# A search over strain along [001] under uniaxial stress for a target Drude plasma energy of AlRu (CsCl type)

We determine the strain along [001] under uniaxial stress for which the Drude plasma energy of AlRu (CsCl type) equals 8.377 eV within 0.003 eV, and we do so by running TASK calculations in VASP. The crystal structures come from an earlier relaxation with r2SCAN. Only the settings -3.6, -2.4, -1.2 and 0 % are open to us for calculations.

We begin with a run at -2.4 %, which gives 8.385 eV. This is too high, and one run does not show which way to move, so we make a second run at -1.2 %. It gives 8.377 eV. The search stops here, with two runs in total, because this value matches 8.377 eV closely enough.